Finding the pressure that gives CdCuS2 (P-4m2) its target lattice parameter a

This memo tracks a search: for CdCuS2 (P-4m2), what pressure brings the lattice parameter a to 3.9016 Å within 0.0030 Å? Each run uses PBE in GPAW. For this study, runs are limited to 0, 2, 4 and 6 GPa, with nothing in between.

The first run, at 0 GPa, gives 3.9540 Å.

So far the result is too high. We know that pressure usually shortens the lattice parameters, so that points to 2 GPa as the next setting. It gives 3.9240 Å.

A linear estimate from the last two points puts the target near 3.5 GPa, so we run the closest setting, 4 GPa, and get 3.9014 Å.

That result is within the tolerance, which wraps up the search after three runs.